To find which of 15 crystals that contain tin has an effective hole mass of 2.34 mₑ within 0.09 mₑ, calculations with r2SCAN in VASP were carried out candidate by candidate. Values of the minimum direct gap, obtained in earlier calculations, are available for all candidates and are listed below.

| candidate | structure | minimum direct gap (eV) |
|---|---|---|
| Zn4SiSnO8 | F-43m | 2.1 |
| ZnGa2SnN4 | Pm | 0.6 |
| Si5Sn3 | Pm | 0.5 |
| Si3SnC4 | Amm2 | 1.6 |
| SnPb2Se2S | I4mm | 0.3 |
| Ca3SnSe4 | Pmmm | 1.6 |
| Si2Sn3 | Cm | 0.5 |
| Zn2Sn2SbAsP2 | P1 | 0.5 |
| CdGe2SnO7 | C2 | 2.7 |
| Cs2CdSnBr2Cl4 | I4/mmm | 2.7 |
| SnAsPS6 | R3 | 0.9 |
| Li8SnPbO8 | Amm2 | 2.4 |
| Ga8GeSnO16 | P-1 | 2.9 |
| Zr3SnPb2O9 | P4/mmm | 2.5 |
| SiSn2N4 | spinel | 2.0 |

In the search, use was made of the tendency, seen in earlier results for crystals that contain tin, of a larger minimum direct gap to go mostly with a larger effective hole mass.

First, ZnGa2SnN4 was calculated, yielding an effective hole mass of 0.34 mₑ.

A crystal with a larger minimum direct gap was needed after this low value, and Li8SnPbO8, at 2.4 eV, was calculated, giving 1.61 mₑ.

This result is too low, so a candidate with a larger minimum direct gap was taken next: Ga8GeSnO16, with a minimum direct gap of 2.9 eV. It gave 3.25 mₑ.

A crystal with a smaller minimum direct gap was needed after this high value, and Zr3SnPb2O9, at 2.5 eV, was calculated, giving 0.51 mₑ.

Too low a result led to the choice of a crystal with a larger minimum direct gap, namely CdGe2SnO7 (2.7 eV), which yielded 2.33 mₑ.

The search was accordingly concluded, this crystal being the one that was looked for.